Looking through crystals with the rock-salt structure for the right elastic constant C11

The task here is to pick out, from 8 crystals with the rock-salt structure, one with an elastic constant C11 of 361.67 GPa to within 10.00 GPa. The elastic constant C11 is calculated one crystal after another, using AM05 in VASP.

From earlier calculations, the formation energy of each candidate is already known:

```
candidate  formation energy (eV/atom)
TiAs                          −0.8659
MgS                           −1.3840
TiC                           −0.8807
TiP                           −1.1597
YAs                           −1.5526
ZrC                           −0.8965
TaC                           −0.6531
HfC                           −0.9997
```

Past results on crystals with the rock-salt structure point one way. A higher formation energy usually comes with a higher elastic constant C11, and that helps decide what to try.

1. First candidate: MgS. Its elastic constant C11 comes out at 150.03 GPa.
2. Too low. Going to a higher formation energy, I picked TiP (−1.1597 eV/atom), which gives 366.24 GPa.

Done. TiP comes out at 366.24 GPa, within range of 361.67 GPa. That took two runs.